Selecting from crystals that contain indium by elastic constant C11

The target is an elastic constant C11 of 70 GPa, with a tolerance of 3 GPa. We compute candidates from 13 crystals that contain indium one after the other, using optB88-vdW in SIESTA.

The following table gives the mean nearest-neighbour distance of the candidates, as obtained in earlier calculations.

```
candidate           mean nearest-neighbour distance (Å)
Cs2InAgBr6 (Fm-3m)                               2.9883
Ga3InSe2S2 (P3m1)                                2.4991
In4Sb3P (P-43m)                                  2.7363
InAs (zinc blende)                               2.6899
GaInS2 (P-6m2)                                   2.4859
In2SbP (P3m1)                                    2.6782
GaInAs2 (P-4m2)                                  2.5643
InP (zinc blende)                                2.5936
ScAlInN3 (P3m1)                                  2.1962
GaInS2 (R3m)                                     2.4884
InF3 (R-3c)                                      2.1095
InBSbP (R3m)                                     2.2266
GaInSbP (R3m)                                    2.5283
```

Among crystals that contain indium, a larger mean nearest-neighbour distance has mostly gone together with a lower elastic constant C11 in earlier results, and the search makes use of this.

We start with InBSbP. The calculation gives 127 GPa. Since the result is too high, we go to a larger mean nearest-neighbour distance: GaInS2 (P-6m2), at 2.4859 Å, gives 84 GPa. From a linear estimate through the last two points, the target lies at a mean nearest-neighbour distance of about 2.5703 Å. GaInAs2, at 2.5643 Å, comes closest and returns 97 GPa. The result for GaInAs2 moves away from the target, against the rule of thumb. The mean nearest-neighbour distance is not all that counts. We continue the search. To lower the result, we pick InP, whose mean nearest-neighbour distance is larger at 2.5936 Å. The calculation gives 86 GPa. To lower the result, we pick In2SbP, whose mean nearest-neighbour distance is larger at 2.6782 Å. The calculation gives 73 GPa. The value meets the target of 70 GPa within the tolerance, so this crystal is the one we want.